The band gap of YScAl2O6 (P-3m1) is to be brought to 3.704 eV, within 0.010 eV, by choice of the biaxial strain in the (10-10) plane. Runs at several settings are calculated with LDA in VASP. All structures had been relaxed beforehand, with r2SCAN. Only the settings -2.4, -1.2, 0, +1.2 and +2.4 % can be used for the runs.

The first run is made at 0 %, and 3.864 eV is obtained. The value is too high. Since the direction is not yet known, +1.2 % is tried next, and 3.790 eV is obtained.

The last two runs are joined by a straight line, which meets the target at about +2.6 %. The nearest setting, +2.4 %, gives 3.703 eV. The result lies close enough to the target, and no further runs are needed. In total, three runs were made.